To find the biaxial strain in the (0001) plane for which the maximum zone-centre phonon frequency without LO shift of GaAs (wurtzite) is 230.67 cm⁻¹ (within 2.00 cm⁻¹), I ran a series of PBE calculations in the unnamed plane-wave code. Only -2.4, -1.2, 0, +1.2 and +2.4 % can be used as settings.

I started at 0 %, which gives 253.05 cm⁻¹. This is above the target, and a single run does not show which way to go, so I made a second run at -2.4 %. It gives 267.54 cm⁻¹.

A linear estimate from the last two points gives about +3.7 %, so I chose the nearest available setting, +2.4 %. This yields 231.51 cm⁻¹. This is within the tolerance of the target, so I stopped the search here.